Which of 10 films that contain magnesium has an electron affinity of 3.8 eV, to within 0.1 eV? The electron affinity is calculated for one candidate after another with revTPSS in VASP. The crystal structures used here had been relaxed beforehand with r2SCAN. Each candidate's band gap, taken from earlier calculations, appears in the following table.

```
candidate          crystal structure    film  band gap (eV)
MgCd2Te2Se(11-20)               P3m1   8.9 Å          1.955
MgSiO3(0001)                     R-3  13.7 Å          4.104
MgScGaO4(11-20)                  R3m   6.6 Å          3.367
Mg3SnPb2Se6(010)                C2/m  18.5 Å          0.495
MgHgTe2(11-20)                   R3m   6.9 Å          1.439
MgTi2O5(001)                    Cmcm  15.0 Å          2.407
MgTe2(110)                      Pa-3   7.4 Å          1.095
MgSe(11-20)                 wurtzite  10.6 Å          3.156
SrMgSe2(110)                  P4/mmm  14.8 Å          1.259
Mg4Se3S(11-20)                 P-6m2  11.1 Å          2.545
```

Guiding the choice is a rule from earlier results for films that contain magnesium: as band gap rises, electron affinity mostly falls. A first calculation on Mg4Se3S(11-20) yields 2.9 eV. Since the result is too low, MgHgTe2(11-20) is chosen next for its smaller band gap of 1.439 eV, and it gives 3.9 eV. This crystal is the one that was looked for, and the search ends here.